# A search among germanium-doped crystals that contain oxygen for a given maximum gap near the Fermi level: progress report

We are looking for a crystal among 15 germanium-doped crystals that contain oxygen whose maximum gap near the Fermi level is 5.98 eV, to within 0.10 eV. Each candidate is calculated with HSE06 in the unnamed code, one after the other. Previous calculations supply the distance to the site's neighbours of each candidate. They are summarised in the following table.

| candidate | crystal structure | defect | mean distance to neighbours (Å) |
|---|---|---|---|
| Ta2O5 | C2/c | Ge-doped, cell of 28 atoms | 1.904 |
| AlAgO2 | Pna2_1 | Ge-doped, cell of 32 atoms | 1.755 |
| AlBiO3 | R3c | Ge-doped, cell of 40 atoms | 1.899 |
| In2Si2O7 | C2/m | Ge-doped, cell of 33 atoms | 2.113 |
| AuPO4 | C2/c | Ge-doped, cell of 36 atoms | 1.784 |
| BaTiO3 | R3m | Ge-doped, cell of 35 atoms | 2.448 |
| SrSnO3 | Imma | Ge-doped, cell of 30 atoms | 1.930 |
| PbTiO3 | P4mm | Ge-doped, cell of 30 atoms | 2.437 |
| Cd2SnO4 | Pbam | Ge-doped, cell of 28 atoms | 1.945 |
| SiO2 | I-42d | Ge-doped, cell of 24 atoms | 2.413 |
| TaBiO4 | P-1 | Ge-doped, cell of 24 atoms | 2.433 |
| ZrSiO4 | I4_1/a | Ge-doped, cell of 48 atoms | 1.750 |
| CdSnO3 | Pnma | Ge-doped, cell of 40 atoms | 1.940 |
| LaGaSe2O | Pca2_1 | Ge-doped, cell of 40 atoms | 2.515 |
| YAl3B4O12 | R32 | Ge-doped, cell of 40 atoms | 1.733 |

Within germanium-doped crystals that contain oxygen, earlier results link a larger distance to the site's neighbours to a smaller maximum gap near the Fermi level in most cases. This relation shapes the choice of candidates. The search begins with Ge-doped SrSnO3, with a maximum gap near the Fermi level of 3.34 eV. The target lies higher, so we went to a crystal with a smaller distance to the site's neighbours: Ge-doped ZrSiO4, at 1.750 Å, which gives 6.00 eV. The result lies close enough to 5.98 eV, which makes this crystal the one we wanted. The search ended after two runs.